In this example we search among 13 crystals that contain selenium. The goal is a band gap of 1.75 eV, within 0.20 eV. We run mTASK calculations in VASP, one candidate after another. The structures used here were not relaxed with the same method. They were relaxed beforehand with HSE06+D3. The table below lists the mean atomic mass of every candidate. These values are already known.

```
candidate	mean atomic mass (u)
Se2C (rutile)	56.7
H4SeCN2 (P2_1/c)	15.4
MoSe2 (P6_3/mmc)	84.6
Ga7InTe3Se5 (P3m1)	86.3
SeCO (R3m)	35.7
P2Se3 (P2_1/c)	59.8
Mo2SeS3 (Pm)	61.2
SiSeS (P2/m)	46.4
Sb2TeSe2 (R-3m)	105.8
GaSe (R-3m)	74.3
P4Se3S3 (P2_1)	45.7
SiSe2 (CdI2 type)	62.0
Mg2Al2Se5 (P-3m1)	55.3
```

The mean atomic mass is a good guide here. For crystals that contain selenium, earlier results show that a higher mean atomic mass mostly means a smaller band gap. We choose candidates with this in mind. First we calculate Sb2TeSe2. The result is 0.96 eV. The target is higher than this. We move to a crystal with a lower mean atomic mass. That is Ga7InTe3Se5, at 86.3 u. The result is 1.31 eV. A straight line through the last two results puts the target at a mean atomic mass of about 61.8 u. Of the remaining candidates, SiSe2 comes nearest (62.0 u), and it gives 1.58 eV. This crystal fits. The search is over.